Among 8 sheets that contain antimony, which has a band gap of 2.581 eV? We accept a deviation of 0.080 eV. The band gap comes from r2SCAN calculations in GPAW, one candidate at a time. The mean nearest-neighbour distance of every candidate is known from earlier calculations. The table lists them.

```
candidate        mean nearest-neighbour distance (Å)
InSbTeSe2                                       2.82
BiSbI6                                          3.05
Ga2AgSbS5                                       2.40
GaSbTeSe2                                       2.73
SbTeCl                                          2.91
SbAsTe2Se                                       2.86
Ge3Bi3SbAs2Se12                                 2.67
SbAsI6                                          2.91
```

A guide for sheets that contain antimony: when the mean nearest-neighbour distance is larger, the band gap is mostly larger. Earlier results show this.

1. Starting with SbAsI6, we obtain 2.292 eV.
2. This lies below the target. We move to a larger mean nearest-neighbour distance and pick BiSbI6 (3.05 Å). It gives 2.576 eV.

The search succeeds with BiSbI6, at 2.576 eV, after two runs.